# The lattice parameter c of NaEuZn2 (P4/mmm) as a function of pressure

At which pressure does the lattice parameter c of NaEuZn2 (P4/mmm) come to 7.211 Å, within 0.010 Å? We answer this with PBE calculations in VASP 6.6.1. Runs are available at 0, 1, 1.5 and 2 GPa and at no other setting.

The search begins at 0 GPa, which gives 7.393 Å. With the value too high, the study turns to the side that the physics favours, because pressure usually shortens the lattice parameters. It runs 1.5 GPa and obtains 7.206 Å. The setting 1.5 GPa gives 7.206 Å and so meets the target. We stop after two runs. Exactly 7.211 Å would follow, by interpolation between the runs, at about 1.460 GPa.